Finding the pressure that gives Sb (R-3m) a chosen lattice parameter a

For Sb (R-3m), we search for the pressure that brings the lattice parameter a to 4.317 Å, accepting any result within 0.006 Å. All runs use revTPSS in VASP 6.6.1. Runs are available at 0, 1.5, 3 and 4.5 GPa and at no other settings.

The first run, at 0 GPa, gives 4.328 Å. The value obtained so far is too high. Since pressure usually shortens the lattice parameters, the next run uses 1.5 GPa, which gives 4.298 Å. The target of 4.317 Å is bracketed by the results of the adjacent settings 0 GPa and 1.5 GPa, and neither result lies within the tolerance. This ends the search without a match. The best available is 0 GPa, with 4.328 Å, while a straight line between the two results gives about 0.6 GPa as the setting that would reach the target.